For NaLiSn4Cl10 (I422), which pressure gives a density of 3.69 g/cm³, within 0.04 g/cm³? Each run is a PET-MAD-S 1.6 calculation in UPET. Runs can be made only at 0, 2, 4 and 6 GPa. Settings in between cannot be run.

At 0 GPa, the first run gives 3.39 g/cm³.

Because pressure raises the density and the current value is too low, the next setting to try is 2 GPa. This yields 3.71 g/cm³.

The result is close enough to the target 3.69 g/cm³. No further run is needed.